Out of 13 crystals of space group F-43m, I wanted one whose formation energy came to -0.85 eV/atom within 0.08 eV/atom. I ran SevenNet-0 calculations in SevenNet, one candidate after another. Earlier calculations had given the mean nearest-neighbour distance for every candidate, listed below.

| candidate | mean nearest-neighbour distance (Å) |
|---|---|
| Be4CdCu | 2.346 |
| MgZnIn4N4F4 | 2.070 |
| InCu4Pd | 2.591 |
| HfRuSnPbO6 | 2.170 |
| BaMgCdTeO6 | 2.141 |
| MgAu4Sn | 2.948 |
| NaLaHfSnO6 | 2.213 |
| TiNiCu2 | 2.543 |
| Ga2AsP | 2.408 |
| ZnIn4CdO8 | 2.158 |
| V4FeS8 | 2.300 |
| ScAlCdAg | 2.926 |
| SiGeO4 | 1.632 |

Earlier results for crystals of space group F-43m showed that those with a larger mean nearest-neighbour distance mostly had a higher formation energy, so I used that to guide the choice. First I calculated Ga2AsP. Its formation energy was -0.39 eV/atom. The result was above the target, so the next candidate needed a smaller mean nearest-neighbour distance. I chose NaLaHfSnO6 (2.213 Å), which gave -2.65 eV/atom. A straight line through the last two results put the target at a mean nearest-neighbour distance of about 2.368 Å. Of the crystals left, Be4CdCu came nearest (2.346 Å), and it gave 0.02 eV/atom. From a linear estimate based on the last two results, the target corresponded to a mean nearest-neighbour distance of roughly 2.303 Å. The closest remaining candidate was V4FeS8, at 2.300 Å, which gave -0.85 eV/atom. With this crystal inside the tolerance, the search was complete after four runs.